Finding the biaxial strain in the (0001) plane that gives TaNbCN (P-6m2) the wanted mean nearest-neighbour distance

For TaNbCN (P-6m2) we search for the biaxial strain in the (0001) plane that gives a mean nearest-neighbour distance of 2.2451 Å within 0.0020 Å. Each run is a PET-MAD-S 1.6 calculation in UPET. The setup allows runs at -2, -1, 0, +1 and +2 % and at nothing in between.

We start at 0 % and get 2.2234 Å. Our last value was too low, and since stretching a crystal usually moves its atoms apart, we know where to look next. The run at +1 % gives 2.2340 Å. From the last two runs, a straight line predicts the target at roughly +2.0 %. The nearest setting on offer is +2 %. It yields 2.2454 Å. That is within the tolerance, so the search ends here.

The table below collects every run mentioned so far, kept in the order it was carried out.

| strain (%) | mean nearest-neighbour distance (Å) |
|---|---|
| 0 | 2.2234 |
| 1 | 2.2340 |
| 2 | 2.2454 |